Calculations with r2SCAN, run in VASP, were set up to find the biaxial strain in the (0001) plane at which the volume per atom of La4ZrSi2O12 (R-3) reached 11.70 Å³, give or take 0.02 Å³. Only a fixed set of settings was available for the simulations: -2.4, -1.6, -0.8 and 0 %.

The initial run was made at 0 % and gave 11.82 Å³. The value so far was too high. Since stretching a crystal usually gives it more volume, the next run used -1.6 %, which gave 11.59 Å³.

According to a linear estimate from the last two points, the target lay at about -0.83 %. The run at -0.8 %, the nearest setting, gave 11.71 Å³. That was close enough to 11.70 Å³, and the search ended after three runs.